The task is to find, among 10 crystals of space group P3m1, a crystal with a band gap of 0.53 eV, to within 0.05 eV, calculating one candidate at a time with HSEsol in VASP 6.6.1. The crystal structures were relaxed beforehand with PBEsol, and these calculations start from those structures.

To guide the choice, this is the mean atomic mass of every candidate, already known:

| candidate | mean atomic mass (u) |
|---|---|
| Ga2InP3 | 57.86 |
| Ga2InAs3 | 79.84 |
| AlGaInSb3 | 96.13 |
| ZnHgTeSe | 118.14 |
| CuInS2 | 60.62 |
| Ga2InSb3 | 103.26 |
| Ga3As2P | 65.00 |
| Sc3AlIn2N6 | 39.63 |
| Ga2InN3 | 49.38 |
| Zn3BeSeS3 | 47.54 |

For crystals of space group P3m1, earlier results show that the mean atomic mass and the band gap mostly move in opposite directions, with a higher mean atomic mass going along with a smaller band gap, and that guides the search. The first candidate is Sc3AlIn2N6, with a band gap of 1.66 eV. The value lies above the target. A crystal with a higher mean atomic mass should help, so Ga2InAs3 (79.84 u) is next, giving 0.61 eV. The result is too high, so a crystal with a higher mean atomic mass comes next: AlGaInSb3, with a mean atomic mass of 96.13 u. It gives 0.55 eV. That settles it: this crystal is the one we were looking for.